The biaxial strain in the (0001) plane needed for a given mean nearest-neighbour distance of NiCu (R-3m)

Here I looked for the biaxial strain in the (0001) plane that gives NiCu (R-3m) a mean nearest-neighbour distance of 2.446 Å, allowing a deviation of 0.004 Å. All runs used PBEsol in GPAW. One thing to be aware of is that the setting cannot be varied freely. Runs are possible at -3.6, -2.4, -1.2 and 0 % and at no other values.

Starting at −2.4 %, the value is 2.418 Å. The current result is too low, and stretching a crystal usually moves its atoms apart. Putting those two together, the next setting to try was −1.2 %. It gave 2.448 Å. Since this is within the tolerance, the search is finished, with two runs in total.